Here we search 12 crystals that contain caesium for a band gap of 3.817 eV, allowing 0.200 eV. The calculations use HSE06@PBE in GPAW and treat one candidate at a time. We take the crystal structures as relaxed earlier with PBE.

The following table shows the mean atomic mass for all candidates, taken as known.

| candidate | structure | mean atomic mass (u) |
|---|---|---|
| Cs2NaYF6 | Fm-3m | 49 |
| Cs3KAg2As2 | Pm | 100 |
| CsRbCaZnBr6 | F-43m | 80 |
| Cs3K9In2As6 | Pm | 71 |
| Cs2Sr2Br3Cl3 | P-4m2 | 79 |
| Cs4NbBiI12 | R-3m | 131 |
| CsRbPdBiAs | Amm2 | 122 |
| Cs2HfI3Cl3 | R3m | 103 |
| Cs4NbAlBr12 | R-3m | 89 |
| Cs2PdCl4 | P4/mmm | 73 |
| CsRbCd2F6 | Fm-3m | 56 |
| CsRb3Br2F2 | I4/mmm | 73 |

Earlier results for crystals that contain caesium show that those with a higher mean atomic mass mostly have a smaller band gap. We use this to guide the choice of candidates. Our starting candidate is Cs2Sr2Br3Cl3. Its band gap turns out to be 5.638 eV. We are above the target, and a crystal with a higher mean atomic mass comes next: Cs3KAg2As2, at 100 u. Its result is 1.508 eV. The last two results give a linear estimate. The target should lie at a mean atomic mass of about 88 u. Among those left, Cs4NbAlBr12 is closest at 89 u. It yields 1.733 eV. We are below the target, and a crystal with a lower mean atomic mass comes next: CsRbCaZnBr6, at 80 u. Its result is 3.700 eV. This crystal is the one we were looking for, so the search ends here.